Problem: at which biaxial strain in the (001) plane does the minimum direct gap of Si2GeSnO8 (P2/m) reach 2.24 eV, to within 0.01 eV? We answer this with PBEsol calculations in GPAW. Keep in mind that calculations are available only at -0.75, 0, +0.75 and +1.5 %, so the answer has to be one of these settings.

A first run at −0.75 % gives 2.53 eV. Result of the first run, at an extreme setting: too high. Settings on one side are therefore excluded, and +0.75 % is run next. It gives 2.33 eV.

A linear estimate from the last two points puts the target near +1.42 %. We take the closest setting, +1.5 %, and obtain 2.24 eV. This is within the tolerance, so the search stops here.